Find the share of Ti replaced by Hf at which Ti3VO8 (Cm) has a lattice parameter a of 12.2065 Å, within 0.0300 Å. The runs use r2SCAN in VASP. Only the settings 0, 33.3, 66.7 and 100 % can be used for runs.

At 66.7 %, the first run gives 12.6286 Å. One run above the target fixes no direction, so a second is made at 33.3 %, giving 12.4230 Å. Right direction, but not far enough. Going on to 0 % gives 12.2058 Å. This is within the tolerance, and the search stops here, after three runs. An interpolation between the runs gives about 0.1 % for exactly 12.2065 Å.